Among 11 crystals that contain nitrogen, the aim was to find one with an effective electron mass of 0.29 mₑ within 0.02 mₑ. The effective electron mass was calculated for one candidate at a time with mBJ in VASP 6.6.1. These calculations were performed on structures previously relaxed with PBEsol. Previously calculated values of the minimum direct gap for the candidates are summarised below.

| candidate | minimum direct gap (eV) |
|---|---|
| Al2Ga2InN5 (R3m) | 1.9 |
| ScBN2 (R3m) | 3.7 |
| ScGaN2 (R-3m) | 3.8 |
| Al3Ga4N7 (R3m) | 3.4 |
| AlBAsN (R3m) | 1.5 |
| AlNO4 (P3_221) | 8.0 |
| Ge2SnN4 (R3m) | 2.1 |
| Si3N4 (P6_3/m) | 5.9 |
| MgSiN2 (Pna2_1) | 5.9 |
| Mg2SiSnN4 (I-4) | 3.6 |
| Si2Ge3SnN8 (Pm) | 3.5 |

Among crystals that contain nitrogen, earlier results showed that the effective electron mass was mostly larger where the minimum direct gap was larger, and candidates were chosen accordingly.

The first candidate was MgSiN2, for which the effective electron mass came out as 0.39 mₑ. The value was above the target. A crystal with a smaller minimum direct gap, ScGaN2 at 3.8 eV, was calculated next and yielded 0.62 mₑ. The result for ScGaN2 moved away from the target, against the rule of thumb, so the minimum direct gap did not determine the outcome by itself. The search continued. The next candidate, Ge2SnN4, was chosen for its smaller minimum direct gap of 2.1 eV, because the previous value was too high. It gave 0.19 mₑ. The value was below the target. A crystal with a larger minimum direct gap, Al3Ga4N7 at 3.4 eV, was calculated next and yielded 0.29 mₑ. This crystal was therefore the one sought, and the search ended.